We search 13 films with (11-20) faces that contain oxygen for one whose electron affinity equals 5.08 eV within 0.07 eV. Each candidate in turn gets a calculation with LDA in SIESTA. The crystal structures come from an earlier relaxation with PBEsol. We know the band gap of each candidate from earlier calculations, and the table shows these values.

```
candidate         crystal structure    film  band gap (eV)
MgZn2CdO4(11-20)               P3m1   6.6 Å          1.384
LiTaO3(11-20)                   R3c  10.3 Å          3.306
ZnCdO2(11-20)                  P3m1   8.4 Å          0.851
ScZnGaO4(11-20)                 R3m   8.2 Å          2.642
MgGaInO4(11-20)                 R3m   5.0 Å          1.546
YAlO3(11-20)                   R-3c   7.9 Å          3.978
Al2O3(11-20)                    R3m   6.0 Å          4.021
ScGaO3(11-20)                   R3c   5.2 Å          2.884
LiNbO3(11-20)                   R3c   7.7 Å          2.585
ZrZnO3(11-20)                   R3c  10.6 Å          3.163
MgGeO3(11-20)                   R-3   7.4 Å          2.518
MgAlGaO4(11-20)                 R3m   6.3 Å          2.545
TaNbAg2O6(11-20)                R-3   5.5 Å          2.265
```

Among films with (11-20) faces that contain oxygen, a larger band gap mostly goes with a smaller electron affinity, as earlier results show. The search uses this to choose its candidates. For MgGeO3(11-20), the first candidate, the calculated electron affinity is 4.71 eV. The result lies below the target. We therefore turn to MgGaInO4(11-20), whose band gap of 1.546 eV is smaller, and obtain 4.44 eV. The value for MgGaInO4(11-20) moves the wrong way. Clearly the band gap is not all that counts. A smaller band gap should raise the value, so we try ZnCdO2(11-20) (0.851 eV) and find 5.07 eV. This crystal is therefore the one the search looks for.